# Target formation energy within a set of crystals of space group R32

Which of 9 crystals of space group R32 has a formation energy of -2.5824 eV/atom, within 0.0900 eV/atom? We calculate the formation energy for one candidate at a time, with SevenNet-0 in SevenNet. For each candidate, the mean nearest-neighbour distance from earlier calculations is listed below.

```
candidate    mean nearest-neighbour distance (Å)
MgGeO3                                    1.9501
LuYO3                                     2.2193
MgSiO3                                    1.8514
MgSnO3                                    2.0677
Ba3Cu3SiGe2                               2.7998
InBiO3                                    2.2504
Co2NiRh3                                  2.5717
ScIn3O6                                   2.1307
HfTi2PbO6                                 2.0387
```

Earlier results show that for crystals of space group R32 the mean nearest-neighbour distance and the formation energy mostly rise together: a larger mean nearest-neighbour distance, a higher formation energy. The choice follows this rule.

Starting with MgSnO3, we obtain a formation energy of -2.1102 eV/atom. The result is above the target, so the next candidate has a smaller mean nearest-neighbour distance. MgSiO3, at 1.8514 Å, gives -2.6243 eV/atom. That matches the target of -2.5824 eV/atom, so this crystal is the one sought. The search ends after two runs.